Among 11 films with (100) faces, we look for one with a work function of 5.00 eV within 0.05 eV. The work function is calculated for one candidate at a time with PBE in VASP 6.6.1. The table below gives the mean nearest-neighbour distance of each candidate. All values come from earlier calculations.

```
candidate       crystal structure    film  mean nearest-neighbour distance (Å)
In4NiAg(100)                 I422  13.6 Å                                 2.74
ZrHfGe2(100)                 Pmmn   7.9 Å                                 2.73
TiPt(100)                    Pmma   9.3 Å                                 2.68
TiVW2N2(100)                 Imm2   8.4 Å                                 2.06
Ga2SbAsP2(100)               Imm2   7.8 Å                                 2.47
FeNi3(100)                   Pmmn   8.1 Å                                 2.46
Ca6MgAu(100)                 C2/m  17.7 Å                                 3.05
AlNiPtAs(100)              Pmn2_1   3.7 Å                                 2.43
In2Au(100)                 P4/nmm   5.3 Å                                 2.96
NbW2Si6(100)                 C2/m  16.0 Å                                 2.59
OsB2(100)                    Pmmn   8.7 Å                                 1.90
```

We rely on a trend found in earlier results for films with (100) faces. A larger mean nearest-neighbour distance there mostly comes with a smaller work function. This trend informs which candidate to try. Candidate 1 is TiVW2N2(100). Its work function is 3.84 eV. The result is below the target. A smaller mean nearest-neighbour distance is chosen next: OsB2(100), with 1.90 Å, which gives 5.02 eV. This crystal meets the target within the tolerance. The search is complete.